### Finding the biaxial strain in the (110) plane that gives PbTiO3 (P4mm) a chosen density

At which biaxial strain in the (110) plane does the density of PbTiO3 (P4mm) reach 8.396 g/cm³, within 0.020 g/cm³? This section answers the question with LDA calculations in CP2K. The runs can only be made at the following settings: -1.6, -0.8, 0, +0.8 and +1.6 %.

We start at 0 %. This gives 8.303 g/cm³. We know that stretching a crystal usually lowers its density. With the current value too low, this points to -1.6 % as the next setting, which gives 8.491 g/cm³.

Following a straight line through the last two points, the target should lie near -0.79 %. So the next run is at -0.8 %, the closest setting, and gives 8.397 g/cm³. This is within the tolerance, so the search ends after three runs.